Among 10 crystals of space group I-42m, I look for one with an electronic permittivity of 5.41, within 0.10, calculating one candidate at a time with PBEsol in the unnamed plane-wave code. From earlier calculations, the candidates have the following values of minimum direct gap.

```
candidate   minimum direct gap (eV)
Hf3TiO8                         3.6
Mg2GaAgSe4                      1.3
Zr2HfTiO8                       3.6
HfZnGa2N4                       2.6
Rb3NbO8                         3.0
Na3VO4                          4.1
Ga4CN2O                         1.6
ZnGa2GeN4                       1.6
SrLi2SnS4                       2.4
Be2AlCuS4                       2.3
```

Among crystals of space group I-42m, a larger minimum direct gap mostly goes with a lower electronic permittivity, according to earlier results. That guides which candidate I try.

The first candidate is Ga4CN2O, with an electronic permittivity of 6.37. The value is too high. Next is SrLi2SnS4, with a larger minimum direct gap of 2.4 eV, and it gives 5.37. This meets the target 5.41 within the tolerance, and the search ends with this crystal.